Calculations with PBEsol in Quantum ESPRESSO were used to find, among 9 crystals of space group F-43m that contain tin, one whose density of states near the Fermi level is 0.39 states/eV per atom, within 0.01 states/eV per atom. One candidate was calculated at a time.

The table below gives the volume per atom for each candidate, as obtained in earlier calculations.

| candidate | volume per atom (Å³) |
|---|---|
| NiCuPdSn | 14.16 |
| AgPd2Sn | 16.39 |
| CuAgPdSn | 15.86 |
| Ni2AuSn | 14.54 |
| AgAu2Sn | 18.49 |
| LiZnPtSn | 15.60 |
| Ni2AgSn | 14.34 |
| Ni2CuSn | 12.89 |
| NiCuAgSn | 14.79 |

Earlier results for crystals of space group F-43m that contain tin show that those with a larger volume per atom mostly have a lower density of states near the Fermi level, and this was used to guide the choice of candidates.

For Ni2AuSn, the first candidate, the density of states near the Fermi level came out as 0.59 states/eV per atom. To bring the result down, AgPd2Sn was taken next, as its volume per atom of 16.39 Å³ is larger. It gave 0.39 states/eV per atom. This lies within the tolerance, and the search was stopped after two runs, with this crystal as the result.